# Finding the share of N replaced by C that gives TaNbN2 (Pmm2) a target lattice parameter a

Calculations with PBE in CP2K 2026.2 are used to find out at which share of N replaced by C the lattice parameter a of TaNbN2 (Pmm2) equals 2.883 Å, to within 0.001 Å. No run can be made at settings other than 0, 6.25, 12.5 and 25 %.

At 12.5 %, the first calculation gives 2.877 Å.
This is below the target, and a single run does not show which way to move, so a second run is made at 0 %. It gives 2.883 Å.
With this result inside the tolerance, the workflow stops, having used two runs in total.